The question here is which share of Y replaced by In gives Y2O3 (P2_1/m) a formation energy of -3.3938 eV/atom, to within 0.1000 eV/atom. Calculations with PBEsol, run in VASP, are used to answer it. Calculations are available only at the following settings: 0, 12.5, 50, 75 and 100 %.

The first run, at 75 %, gives -2.0808 eV/atom.

Since the result is too high and the direction of change is not yet known, a second setting, 12.5 %, is tested. It gives -3.3559 eV/atom.

The deviation from the target is now within the tolerance. The search therefore ends after two runs.